Selecting one of the crystals that contain gallium by its volume per atom

This section describes how I searched 14 crystals that contain gallium for a volume per atom of 12.23 Å³ (within 0.60 Å³), computing the volume per atom for each candidate in turn with SevenNet-l3i5+D3(BJ) in SevenNet.

The table below gives the known mean atomic mass for every candidate.

```
candidate	structure	mean atomic mass (u)
ScGaInN3	Pm	45.3
Al4GaIn3N8	P1	39.6
BaGaBH2O3	P6_3/m	33.5
GaInAsP	Pmm2	72.6
Al5Ga3Sb4As4	Cm	70.7
Zn3AlGaO6	R3m	35.3
Ga3In3Se4S2	Cm	77.8
Ba2TaGaO6	Fm-3m	62.1
GaAs	wurtzite	72.3
Mg2AlGa3O8	R-3m	29.5
GaIn2N3	Imm2	56.9
Ga2InAs3	P6_3mc	79.8
GaAlN2	Pmn2_1	31.2
ScAl2GaN4	P-42m	28.1
```

Earlier results for crystals that contain gallium show that those with a higher mean atomic mass mostly have a larger volume per atom. I used this to guide the choice of the next candidate. The first candidate is ScAl2GaN4, whose volume per atom comes out as 11.61 Å³. Since the result falls short of the target, the next candidate has a higher mean atomic mass. I took GaAlN2 (31.2 u) and obtained 10.94 Å³. Against the rule of thumb, GaAlN2 moved the result away from the target. The mean atomic mass evidently does not determine the outcome alone, and the search continued. To raise the result, I turned to Zn3AlGaO6, which has a higher mean atomic mass of 35.3 u. Its result is 11.00 Å³. To raise the result, I turned to ScGaInN3, which has a higher mean atomic mass of 45.3 u. Its result is 13.82 Å³. Linearly, the last two results suggest a mean atomic mass of roughly 39.7 u. The nearest remaining candidate, Al4GaIn3N8 (39.6 u), gives 12.37 Å³. The search therefore ends here, with this crystal as the one sought.